Finding a crystal of the required shear modulus among crystals of space group C2/m

The question is which of 11 crystals of space group C2/m has a shear modulus of 136.9 GPa, to within 5.0 GPa. The shear modulus is calculated for one candidate at a time with PET-MAD-S 1.6+D3(BJ) in UPET.

From earlier work, the formation energy of each candidate is as follows.

```
candidate     formation energy (eV/atom)
ScInN2                             -1.15
Sr2NbInN4                          -0.90
Sn2Se3S                            -0.47
CdHgCl4                            -1.12
Bi2Sb2Te3Se3                       -0.29
ZrSn3Se2S6                         -0.84
Y2Sc5N7                            -2.20
Sn3Se2S4                           -0.54
K4AgAuP2                           -0.54
Bi2TeSeS                           -0.43
Sb4Te3S3                           -0.19
```

Among crystals of space group C2/m, a higher formation energy has mostly gone with a lower shear modulus in earlier results. The search uses this as a guide.

The calculation for Sn2Se3S, the first candidate, gives 19.7 GPa. The value falls short, so we pick ScInN2, with a lower formation energy of -1.15 eV/atom. Result: 125.2 GPa. Below target, hence a candidate with a lower formation energy: Y2Sc5N7, with -2.20 eV/atom, giving 151.1 GPa. No match found over three runs. The search rule, taken with the results to date, points to a formation energy between -2.20 eV/atom and -1.15 eV/atom for the crystal we are after. None of the candidates not yet tried lies in that interval. The closest was ScInN2, at 125.2 GPa.